Among 12 selenium vacancies, the one with a defect formation energy of 3.93 eV, within 0.09 eV, was sought by calculating one candidate after another with r2SCAN+D3(BJ) in the unnamed code. Known from earlier work, the maximum shift of a host atom of each candidate appears in the table below.

```json
[
  {"candidate": "Mo2SeS3", "crystal structure": "Pm", "defect": "Se vacancy, cell of 35 atoms", "max. shift of a host atom (Å)": 0.114},
  {"candidate": "W2Te3Se", "crystal structure": "Pm", "defect": "Se vacancy (site 1 of 2), cell of 23 atoms", "max. shift of a host atom (Å)": 0.144},
  {"candidate": "Al4Se3S", "crystal structure": "P3m1", "defect": "Se vacancy (site 1 of 3), cell of 31 atoms", "max. shift of a host atom (Å)": 0.211},
  {"candidate": "Hf2TeSe2S", "crystal structure": "P3m1", "defect": "Se vacancy (site 1 of 2), cell of 23 atoms", "max. shift of a host atom (Å)": 0.043},
  {"candidate": "Nb2SeS3", "crystal structure": "P3m1", "defect": "Se vacancy (site 2 of 2), cell of 35 atoms", "max. shift of a host atom (Å)": 0.598},
  {"candidate": "Hf3TaSe6S2", "crystal structure": "P2/m", "defect": "Se vacancy (next to 1 Hf and 2 Ta), cell of 35 atoms", "max. shift of a host atom (Å)": 0.493},
  {"candidate": "WSeS", "crystal structure": "Pm", "defect": "Se vacancy (site 3 of 4), cell of 23 atoms", "max. shift of a host atom (Å)": 0.092},
  {"candidate": "Ta2Sn3Se10", "crystal structure": "C2/m", "defect": "Se vacancy (site 2 of 5), cell of 29 atoms", "max. shift of a host atom (Å)": 0.456},
  {"candidate": "Cu2TeSe", "crystal structure": "Pmm2", "defect": "Se vacancy, cell of 31 atoms", "max. shift of a host atom (Å)": 0.683},
  {"candidate": "MoSeS", "crystal structure": "P-6m2", "defect": "Se vacancy, cell of 23 atoms", "max. shift of a host atom (Å)": 0.062},
  {"candidate": "TaPt3Se4S4", "crystal structure": "P3m1", "defect": "Se vacancy (site 4 of 4), cell of 35 atoms", "max. shift of a host atom (Å)": 0.126},
  {"candidate": "ZrHfTe2Se2", "crystal structure": "P3m1", "defect": "Se vacancy (next to 3 Zr), cell of 23 atoms", "max. shift of a host atom (Å)": 0.055}
]
```

The choice of candidates was guided by a trend seen earlier for selenium vacancies: where the maximum shift of a host atom is larger, the defect formation energy is mostly lower.

For the Se vacancy in Cu2TeSe, the first candidate, the calculated defect formation energy is 1.03 eV. The value is too low, which points to a crystal with a smaller maximum shift of a host atom, and the Se vacancy in Hf2TeSe2S, whose maximum shift of a host atom is 0.043 Å, yields 4.37 eV. A linear estimate from the two latest results places the target near a maximum shift of a host atom of 0.127 Å, so the Se vacancy in TaPt3Se4S4, whose maximum shift of a host atom of 0.126 Å is the closest among those remaining, is next. It gives 1.91 eV. From a straight line through the last two results, the target should lie at a maximum shift of a host atom of about 0.058 Å. Among the remaining crystals, the Se vacancy in ZrHfTe2Se2, at 0.055 Å, is closest and gives 4.06 eV. Drawing a straight line through the last two points gives a maximum shift of a host atom of roughly 0.059 Å for the target, and the nearest remaining candidate, the Se vacancy in MoSeS (0.062 Å), yields 2.94 eV. No untried candidate lies in the range where the search now points. The results so far, read together with the guiding rule, indicate a maximum shift of a host atom between 0.055 Å and 0.062 Å for the wanted crystal, and every candidate not yet computed lies outside it. The search therefore concludes here, with the Se vacancy in ZrHfTe2Se2 at 4.06 eV as the closest result.